Finding the pressure at which In2Si2O7 (C2/m) reaches the wanted band gap

My goal was a band gap of 3.099 eV for In2Si2O7 (C2/m), within 0.020 eV, by adjusting the pressure. I did the calculations in VASP 6.6.1 at the PBEsol level. The settings available to me are 0, 3, 6 and 12 GPa, and nothing in between.

The first calculation was at 12 GPa. It came out at 3.316 eV. The value from my first run was too high, and that run had used the last setting available in that direction. That left one side only, so I tried 3 GPa and got 2.985 eV. A straight line through the last two runs reaches the target at about 6.1 GPa. The nearest setting I could use was 6 GPa, and it gave 3.110 eV. This is close enough to 3.099 eV, and the search ended with that run.